Out of 10 films with (11-20) faces, we wanted the one whose electron affinity is 4.761 eV, give or take 0.100 eV. Each candidate was calculated in turn with PBE, using GPAW 26.7.0.

Previous calculations provide the band gap of all candidates, as follows:

| candidate | crystal structure | film | band gap (eV) |
|---|---|---|---|
| Al3Ga2SbAs4(11-20) | R3m | 6.2 Å | 0.3 |
| MgCd2SeS2(11-20) | P3m1 | 8.4 Å | 2.0 |
| GaAlAs2(11-20) | R3m | 12.2 Å | 1.0 |
| In2CS(11-20) | R3m | 7.7 Å | 0.5 |
| KYS2(11-20) | R-3m | 8.1 Å | 2.5 |
| AlInSbP(11-20) | R3m | 6.4 Å | 0.2 |
| SnGeSiC(11-20) | P3m1 | 3.7 Å | 0.7 |
| ZnSiAsP(11-20) | R3m | 3.9 Å | 0.5 |
| YAl3N4(11-20) | P3m1 | 8.2 Å | 2.1 |
| HfSiC2(11-20) | P3m1 | 6.6 Å | 1.0 |

Earlier results for films with (11-20) faces show that those with a larger band gap mostly have a smaller electron affinity. That gives a sensible way to choose which candidate to try. The search begins with MgCd2SeS2(11-20). Its electron affinity is 4.158 eV. Too low, so the next choice is a crystal whose band gap is smaller. That is GaAlAs2(11-20), at 1.0 eV, and it comes out at 4.120 eV. The rule of thumb did not hold for GaAlAs2(11-20), whose value moved away from the target. The band gap is only part of the picture, and the search goes on. Since the value falls short, the next candidate is In2CS(11-20), whose band gap of 0.5 eV is smaller. The result is 4.382 eV. The result is below the target. I therefore moved to a crystal with a smaller band gap, namely AlInSbP(11-20) (0.2 eV), which gives 4.757 eV. This crystal is the answer, since its result is within the tolerance of the target.